Calculations with PBE0@PBE, performed in GPAW, are used to locate the biaxial strain in the (0001) plane at which WMoSe4 (P-3m1) has a band gap of 1.826 eV, within 0.008 eV. Before these calculations, the structures were relaxed with a different method, PBE+D3(BJ). Within this study, a crystal can be computed at 0, +1.5, +3 and +4.5 % only.

An initial run is made at 0 %, and it gives 1.845 eV. With the extreme setting of the first run giving too high a result, every remaining candidate lay on a single side of it. Of these, +1.5 % was tried next, and the calculation returned 1.824 eV. The result falls within the tolerance, which concludes the search.